# Searching crystals that contain oxygen for a crystal with a target volume per atom

This search looks through 12 crystals that contain oxygen for a volume per atom of 8.72 Å³, within 0.30 Å³. I ran PET-OMat-S calculations in UPET 0.3.1 for one candidate after another. For every candidate, the mean atomic mass was known beforehand. It is listed below.

| candidate | structure | mean atomic mass (u) |
|---|---|---|
| LaCoO3 | Imma | 49 |
| TiNbCr2O8 | Cmmm | 31 |
| Li2Cr3TeO8 | R-3m | 30 |
| SrEu3O4 | Pm-3m | 76 |
| InFe2O4 | R-3m | 42 |
| MgMnO3 | I4/mcm | 25 |
| SiGeN2O | P2_1 | 29 |
| GeSnO2 | Imma | 56 |
| MgSiO3 | Cmcm | 20 |
| Sr3Ni2O5 | Immm | 46 |
| ZrHf2TiO8 | P2 | 52 |
| K3AgSe2O8 | P-3m1 | 37 |

Among crystals that contain oxygen, earlier results indicate that a higher mean atomic mass usually comes with a larger volume per atom. This tells me which candidate to try. I began with GeSnO2, whose volume per atom I calculated as 16.90 Å³. The result is above the target. Next came MgSiO3, with a lower mean atomic mass of 20 u, which gave 8.41 Å³. The two latest results, joined by a straight line, point to a mean atomic mass of roughly 21 u. I chose MgMnO3, whose mean atomic mass of 25 u is closest, and got 9.91 Å³. The search closes without a match. Judging by the guiding rule and what I have computed so far, the mean atomic mass of the wanted crystal should be between 20 u and 25 u. Among the candidates I have not yet tried, none lies in this window. The nearest value I obtained was MgSiO3's, at 8.41 Å³.